This section records a search among 8 films that contain phosphorus for one with a minimum direct gap of 1.744 eV, within 0.030 eV. Each candidate was calculated in turn with PBE in the unnamed code.

Earlier calculations give the mean nearest-neighbour distance of all candidates, as listed below.

| candidate | crystal structure | film | mean nearest-neighbour distance (Å) |
|---|---|---|---|
| Al6As5P(10-10) | P31m | 12.0 Å | 2.4262 |
| Al6SbAs3P2(010) | Cm | 12.1 Å | 2.4148 |
| AlP(10-10) | wurtzite | 13.5 Å | 2.3463 |
| Ga5As4P(11-20) | R3m | 4.0 Å | 2.3946 |
| In3AsP2(11-20) | P3m1 | 8.5 Å | 2.5731 |
| In2SbP(110) | – | 8 Å, Sb at the surface | 2.6049 |
| AlInP2(11-20) | R3m | 8.1 Å | 2.4054 |
| BP(110) | zinc blende | 8.0 Å | 1.9293 |

I relied on a trend seen in earlier results for films that contain phosphorus: where the mean nearest-neighbour distance is larger, the minimum direct gap mostly falls.

A first run for Al6SbAs3P2(010) gives 1.505 eV. Too low, so I looked for a smaller mean nearest-neighbour distance and took AlP(10-10) (2.3463 Å). The result is 1.941 eV. A straight line through the last two results puts the target at a mean nearest-neighbour distance of about 2.3773 Å. Of the remaining candidates, Ga5As4P(11-20) comes nearest, at 2.3946 Å. It gives 1.798 eV. The linear estimate from the last two results is a mean nearest-neighbour distance of about 2.4128 Å. Among the remaining crystals, AlInP2(11-20) with 2.4054 Å is nearest, and its result is 1.748 eV. This is the crystal sought, with a value that matches 1.744 eV within the tolerance.